Using PBE in GPAW 26.7.0, runs at several settings of share of Sb replaced by P are made until the lattice parameter a of GaSb (zinc blende) lies within 0.030 Å of 5.703 Å. Runs can be done only at 0, 25, 50, 75 and 100 %.

The first run, at 0 %, gives 6.210 Å.

Result of the first run: too high, at an extreme setting. That leaves the settings on one side only. Next: 25 %, which gives 6.043 Å.

A straight line through the last two runs reaches the target at about 76 %. The nearest available setting is 75 %, which gives 5.710 Å.

Since this lies within the tolerance of the target value, no further runs are needed.